At which strain along [1-100] under uniaxial stress does the uniaxial stress of Al2CS (R-3m) reach -2.8 GPa, within 0.3 GPa? We answer this with PBE calculations in VASP. Only the settings -1, -0.5, +0.5 and +1 % are available for runs.

The first run, at +0.5 %, gives 1.6 GPa. The value so far is too high. Since more stretching needs more tensile stress, the next run uses -0.5 %. It gives -1.7 GPa. Fitting a straight line to the last two results puts the target near -0.83 %. The run at -1 %, the nearest setting, gives -3.4 GPa. The target of -2.8 GPa falls between the results for -1 % and -0.5 %. These are neighbouring settings, and no setting between them is available. Neither result is close enough. The nearest is -1 %, with -3.4 GPa, and a straight line between the two results reaches the target at roughly -0.82 %.